**Finding the share of Se replaced by Te that gives Ga2SeS (single layer) a wanted mean nearest-neighbour distance**

Our aim is to tune the share of Se replaced by Te until the mean nearest-neighbour distance of Ga2SeS (single layer) equals 2.453 Å within 0.003 Å, with every step computed using PBE in GPAW. A run is possible at each of 0, 25, 50, 75 and 100 %, and these are the only settings we can use.

We begin at 50 %, where the calculation yields 2.466 Å. Because the value exceeds the target and one point alone does not reveal the trend, we add a run at 25 %, which yields 2.452 Å. Since this is within the tolerance, no further runs are needed, and the search ends after two runs.